**Searching crystals of two elements for a given shear modulus**

In this exercise I search 12 crystals of two elements for a shear modulus of 16.45 GPa, within 4.00 GPa, calculating one candidate at a time with PET-OMAD-S in UPET 0.3.1. Before starting, I list the mean nearest-neighbour distance of the candidates, which earlier calculations have already provided.

| candidate | mean nearest-neighbour distance (Å) |
|---|---|
| Mg3Sb2 (P-3m1) | 2.87 |
| SiSn2 (I4_1/amd) | 2.79 |
| V3W (Fm-3m) | 2.61 |
| CsCl (CsCl type) | 3.52 |
| LaGa2 (P6/mmm) | 2.74 |
| NbMo2 (CdI2 type) | 2.73 |
| TaIr (P4/mmm) | 2.78 |
| LiPd (CsCl type) | 2.54 |
| VSe (WC type) | 2.48 |
| AlNi (CsCl type) | 2.48 |
| FeS2 (Pnnm) | 2.19 |
| Mg3As2 (C2/m) | 2.66 |

In earlier results for crystals of two elements, the mean nearest-neighbour distance and the shear modulus mostly move in opposite directions: a larger mean nearest-neighbour distance usually means a lower shear modulus. I let this guide the search. I start with NbMo2. The calculation gives 75.15 GPa. Since the value is too high, I move to CsCl, whose mean nearest-neighbour distance is larger at 3.52 Å. The result is 10.53 GPa. I need a higher value, so I go to a crystal with a smaller mean nearest-neighbour distance. For SiSn2, with 2.79 Å, I get 24.48 GPa. The result is above the target. I therefore choose Mg3Sb2, with a larger mean nearest-neighbour distance of 2.87 Å, and get 19.24 GPa. So this crystal is the one I wanted, and I stop here.